The aim is to find the biaxial strain in the (100) plane at which Al5In2 (C2/m) has a strain normal to the plane of 1.06 %, within 0.10 %. Each run is an LDA calculation in GPAW. Only the settings -1, -0.5, +0.5 and +1 % are available for runs.

A first calculation at +0.5 % yields −0.48 %. Value too low. The correction follows from the fact that a crystal that is stretched in a plane usually gets thinner across it, so −1 % is run next and gives 1.11 %. This is within the tolerance, and the search ends after two runs. For exactly 1.06 %, interpolation between the runs gives about −0.953 %.